This section identifies which of 12 crystals of space group P-62m has an elastic constant C33 of 376.8 GPa, within 20.0 GPa. We calculated candidates one by one with PET-MAD-S 1.6 in UPET.

The table below lists the mean nearest-neighbour distance of each candidate from earlier calculations.

| candidate | mean nearest-neighbour distance (Å) |
|---|---|
| Sc6VTe2 | 2.8644 |
| ZrHf5N6 | 2.2561 |
| Ga2InHg3C3 | 2.1606 |
| W2MoN3 | 2.1778 |
| TiRuC | 2.2796 |
| YAgSi | 2.7867 |
| NaScAg2P2 | 2.6612 |
| ScRuB | 2.4124 |
| Rb5AgSe3 | 3.0739 |
| ScTi5 | 2.9022 |
| Hf3P2S3 | 2.5612 |
| LuRuB | 2.4693 |

Among crystals of space group P-62m, a larger mean nearest-neighbour distance mostly goes with a lower elastic constant C33, according to earlier results. This trend guided the search.

1. ScTi5 was calculated first. It gives 163.6 GPa.
2. To raise the result, we chose Hf3P2S3, whose mean nearest-neighbour distance is smaller (2.5612 Å). This gives 167.6 GPa.
3. The value is too low. The next candidate, ZrHf5N6, has a smaller mean nearest-neighbour distance of 2.2561 Å and gives 512.4 GPa.
4. A straight line through the last two results points to a mean nearest-neighbour distance near 2.3761 Å. The nearest candidate left is ScRuB (2.4124 Å), and it gives 376.9 GPa.

ScRuB meets the target with 376.9 GPa, after four runs.